Among 15 crystals of space group Fm-3m, the task is to identify a crystal whose effective hole mass equals 1.24 mₑ within 0.04 mₑ. Each candidate in turn is calculated with LDA in GPAW 26.7.0.

The following table collects the minimum direct gap of every candidate, taken from earlier calculations.

```
candidate,minimum direct gap (eV)
Cs2AgBiBr6,2.2
Li6MgCl8,6.1
Ba2ZrTiO6,2.4
LaTaSn2O6,1.2
Cs2InBiF6,1.4
Cs2RbBiF6,4.7
TaAlGe2O6,2.0
Cs2AgBiF6,3.2
ScTaSn2O6,1.8
Ba2TaAsO6,2.2
Cs2NaBiF6,5.2
KScTi2O6,1.2
Cs2TlBiF6,2.3
TiSnPb2O6,2.6
CsTlCl3,1.1
```

Earlier results for crystals of space group Fm-3m indicate that a larger minimum direct gap mostly goes together with a larger effective hole mass. The choice of candidates was based on this.

The first candidate is Ba2ZrTiO6, and its effective hole mass comes out as 1.14 mₑ. The value falls short of the target, and the search therefore moves to a larger minimum direct gap. For TiSnPb2O6, with a minimum direct gap of 2.6 eV, the result is 0.50 mₑ. With TiSnPb2O6, the result moved in the direction opposite to the one suggested by the minimum direct gap. The rule of thumb is thus only approximate, and the search proceeds. Since the result lies below the target, the next candidate should have a larger minimum direct gap. This is Cs2RbBiF6, with 4.7 eV, and its calculation gives 1.22 mₑ. With this result the search is complete: this crystal is the one that was looked for, and it took three runs to find it.